Matching a desired electron affinity across films with (11-20) faces

To find which of 9 films with (11-20) faces reaches an electron affinity of 2.16 eV within 0.07 eV, the candidates are calculated one after another with VASP at the PBE level. As a starting point, the band gap of every candidate is available from earlier calculations, and these values are given in the following table.

\begin{tabular}{lrrr}
\hline
candidate & crystal structure & film & band gap (eV) \\
\hline
LiGaSe2(11-20) & R3m & 10.1 Å & 1.017 \\
Mg4TeSe3(11-20) & R3m & 8.7 Å & 2.322 \\
Cd4HgS5(11-20) & R3m & 4.2 Å & 1.866 \\
CsMgCl3(11-20) & P6\_3/mmc & 11.2 Å & 4.562 \\
Cd3Te2Se(11-20) & P3m1 & 9.2 Å & 1.310 \\
NaYbS2(11-20) & R-3m & 7.8 Å & 2.631 \\
ZnHgO2(11-20) & P3m1 & 3.4 Å & 1.880 \\
Y2SeO2(11-20) & P-3m1 & 3.8 Å & 2.328 \\
SiGe3(11-20) & R3m & 8.0 Å, H-capped & 1.125 \\
\hline
\end{tabular}

Earlier results for films with (11-20) faces show that those with a larger band gap mostly have a smaller electron affinity, and this trend guided the choice of candidates.

1. Cd3Te2Se(11-20) is taken as the first candidate and yields 4.13 eV.
2. Because the last value is too high, CsMgCl3(11-20) is chosen next for its larger band gap of 4.562 eV, yielding 2.20 eV.

This value matches the target of 2.16 eV within the tolerance, so this crystal is the one sought.